# Screening crystals that contain vanadium for a chosen density

Among 14 crystals that contain vanadium, we seek one whose density is 7.697 g/cm³, to within 0.300 g/cm³. Each candidate is calculated in turn with PET-OMat-S, using UPET 0.3.1. The known values of the mean atomic mass for the candidates are given in the following table.

\begin{tabular}{lrr}
\hline
candidate & structure & mean atomic mass (u) \\
\hline
TiVSi4 & P2\_1/m & 35 \\
NbV & CsCl type & 72 \\
VWC2 & Pmm2 & 65 \\
Ti2Ta4NbVB8 & C2/m & 66 \\
VCrO4 & Cmmm & 28 \\
VW2MoSi8 & P4/mmm & 62 \\
TaV2Ge6 & C222 & 80 \\
TiV3Co4Si4 & Pm & 46 \\
ScVW & Imma & 93 \\
TiVMoC2 & R3m & 44 \\
VCoB2 & I-4m2 & 33 \\
VCl & rock salt & 43 \\
VGaSb4O10 & Cm & 48 \\
Hf2VC3 & P2/m & 74 \\
\hline
\end{tabular}

Among crystals that contain vanadium, a higher mean atomic mass has mostly gone together with a higher density in earlier results. We use this tendency to choose among the candidates.

We begin with TiV3Co4Si4, for which the calculation gives 6.177 g/cm³.

The value lies below the target, which points to a crystal with a higher mean atomic mass. For VW2MoSi8, with 62 u, the result is 7.604 g/cm³.

The value is within the tolerance of the target, and this crystal is the one sought.